**Search over biaxial strain in the (001) plane for a chosen strain normal to the plane of NiAg5Sn2 (Pm)**

This search looks for the biaxial strain in the (001) plane at which the strain normal to the plane of NiAg5Sn2 (Pm) hits 2.8 % to within 0.2 %, using PET-OMat-S as implemented in UPET 0.3.1. The setup allows runs at -1.5, -0.75, +0.75 and +1.5 % and at nothing in between.

The first run, at -0.75 %, gives 1.5 %. The current result is too low. It helps to recall that a crystal that is stretched in a plane usually gets thinner across it. Following that, we moved to -1.5 %, with a result of 2.8 %. That meets the target of 2.8 % within the tolerance, so no further runs are needed.